This section asks one question. What biaxial strain in the (110) plane gives LiAlSi (half-Heusler) a mean nearest-neighbour distance of 2.5477 Å, within 0.0020 Å? Runs with LDA in SIESTA settle it. Only the settings -2, -1, 0, +1 and +2 % are available for runs.

At 0 %, the first run yields 2.5410 Å.

The current result is too low. Because stretching a crystal usually moves its atoms apart, the search turned to +1 %, which gave 2.5467 Å. This meets the target of 2.5477 Å within the tolerance. The search ends after two runs.